The task is to find which of 11 crystals that contain silver has a cohesive energy of 4.12 eV/atom, within 0.07 eV/atom. Single-candidate runs with PBEsol in VASP 6.6.1 are used. All structures had been relaxed with r2SCAN before these calculations.

The following table gives the mean atomic mass, known beforehand, for every candidate.

<table>
<tr><th>candidate</th><th>mean atomic mass (u)</th></tr>
<tr><td>GaAgO2 (P3m1)</td><td>52</td></tr>
<tr><td>AgAsN2 (I-42d)</td><td>53</td></tr>
<tr><td>AgCSN (R3m)</td><td>41</td></tr>
<tr><td>AgSiBO4 (I-4)</td><td>30</td></tr>
<tr><td>GaAgSe2 (P-4m2)</td><td>84</td></tr>
<tr><td>GaAgO2 (R-3m)</td><td>52</td></tr>
<tr><td>AlAgS2 (P3m1)</td><td>50</td></tr>
<tr><td>AlAgO2 (R-3m)</td><td>42</td></tr>
<tr><td>AlAgO2 (P3m1)</td><td>42</td></tr>
<tr><td>AlAgSe2 (P3m1)</td><td>73</td></tr>
<tr><td>AgGeBO4 (I-4)</td><td>36</td></tr>
</table>

Earlier results for crystals that contain silver show that those with a higher mean atomic mass mostly have a lower cohesive energy. This guides the choice of candidates. The search begins with AlAgO2 (R-3m), for which the calculated cohesive energy is 5.44 eV/atom. Too high. Moving to a higher mean atomic mass, AlAgSe2 (73 u) is calculated next and gives 3.75 eV/atom. Too low. Moving to a lower mean atomic mass, AgAsN2 (53 u) is calculated next and gives 3.79 eV/atom. This is too low, so a crystal with a lower mean atomic mass is next: AlAgS2, with a mean atomic mass of 50 u. It gives 4.14 eV/atom. This crystal satisfies the tolerance for the target value 4.12 eV/atom, which ends the search after four runs.